Using PBEsol in GPAW, we calculate the volume per atom of Si3Ge2SnC2 (Pmm2) at several settings of the biaxial strain in the (100) plane, looking for the one that gives 16.789 Å³ within 0.050 Å³. Runs are available at -2.4, -1.2, 0, +1.2 and +2.4 % and at no other settings.

A first calculation at 0 % yields 16.292 Å³.

Our current value is too low. Because stretching a crystal usually gives it more volume, the next run uses +2.4 %, and the result is 16.805 Å³. This is within the tolerance of the target, so the search ends here after two runs.